The task was to find a crystal with a band gap of 1.330 eV, within 0.050 eV, among 8 crystals of space group Cm. Calculations used LDA in FLEUR, one crystal after another. The geometries came from an earlier relaxation with rev-vdW-DF2. The mean atomic mass did not need calculating. It was known for all candidates, as follows.

| candidate | mean atomic mass (u) |
|---|---|
| PtSnSe2S2 | 89 |
| Sn4AsClF4 | 66 |
| GeSn3O4 | 62 |
| NbWS4 | 67 |
| NbWTe4 | 131 |
| CdSn3O4 | 67 |
| NbWSe4 | 99 |
| AlB2N3 | 15 |

Among crystals of space group Cm, a higher mean atomic mass had mostly gone with a smaller band gap in earlier results. We used this to choose.

First came AlB2N3. Its band gap was 2.968 eV.

This was too high. We picked NbWS4, with a higher mean atomic mass of 67 u. The result was 0.000 eV.

The value fell short, so we moved to a lower mean atomic mass. GeSn3O4, at 62 u, gave 1.304 eV.

This was the crystal we were looking for. The search stopped.